SevenNet-l3i5 calculations in SevenNet 0.13.0 are run on 13 crystals of three elements, one at a time, until one shows a Young's modulus of 89 GPa within 10 GPa.

Each candidate's volume per atom is already available from earlier calculations, as shown here.

```
candidate   structure  volume per atom (Å³)
VAlGe            Fdd2                14.558
InCu2N           R-3m                13.673
SrCaH4         Pmn2_1                13.417
AlGaS3            R-3                18.102
Ge4Sn5C           R3m                26.654
Mo4SeS7           R3m                18.921
SiTeS      I2_12_12_1                29.445
HfTiN2          P-6m2                10.631
TiCo6Mo         P-6m2                11.519
Ni2AgSn2         P3m1                17.397
Cu4AgIr            Pm                13.385
VCu2Ge         P4/mmm                13.100
Sc6AlN7          C2/m                11.134
```

Earlier results for crystals of three elements show that those with a larger volume per atom mostly have a lower Young's modulus. This guides the choice.

AlGaS3 is calculated first and gives 75 GPa. The last result is below the target, so Ni2AgSn2 follows, whose volume per atom of 17.397 Å³ is smaller. It yields 76 GPa. Since the value falls short of the target, we pick VAlGe, with a smaller volume per atom of 14.558 Å³. Its result is 146 GPa. The search is complete without a hit. Its guiding rule, applied to the results, places the volume per atom of the wanted crystal between 14.558 Å³ and 17.397 Å³. All untried candidates fall outside this window. The closest value, 76 GPa, was found for Ni2AgSn2.